For 11 crystals of space group P-42m, the aim is to find one with a formation energy of -0.28 eV/atom (tolerance 0.04 eV/atom). The formation energy was obtained one candidate at a time, using PBEsol in Quantum ESPRESSO. The following table lists the mean atomic mass of the candidates, which is known beforehand.

```
candidate    mean atomic mass (u)
ScIn6BN8                    53.55
Co8GeN                      55.81
Sc2Ga5InN8                  41.59
ScAl2InN4                   33.72
Ga4AsPN2                    51.60
In4AsPN2                    74.15
Mg3Sb2As2P2                 58.69
Al2Ga5InN8                  39.34
AlGa2BN4                    29.16
Ga4Sb2AsP                   78.54
Cu8SO3                      49.04
```

Earlier results for crystals of space group P-42m indicate that those with a higher mean atomic mass mostly have a higher formation energy, and the choice was guided by this.

1. The first candidate is ScAl2InN4, for which a formation energy of -1.11 eV/atom is obtained.
2. As the result is below the target, Mg3Sb2As2P2 was chosen next for its higher mean atomic mass (58.69 u). This gives -0.09 eV/atom.
3. From a straight line through the two most recent results, a mean atomic mass of about 54.04 u is expected to meet the target. ScIn6BN8, with 53.55 u, is nearest among those left and yields -0.27 eV/atom.

The result lies within tolerance, so this is the crystal being searched for.